### Control of the lattice parameter c of Ga3InTeSe3 (P3m1) by pressure

The target is a lattice parameter c of 15.51 Å ± 0.04 Å for Ga3InTeSe3 (P3m1). The required pressure is found from PBE+D3(BJ) runs in the unnamed code. Calculations are available only at 0, 1.5, 3 and 6 GPa.

The first run, at 3 GPa, gives 15.80 Å.

The value is too high. Since pressure usually shortens the lattice parameters, the next setting is 6 GPa, which gives 15.50 Å.

The result lies within tolerance, so the search stops after two runs.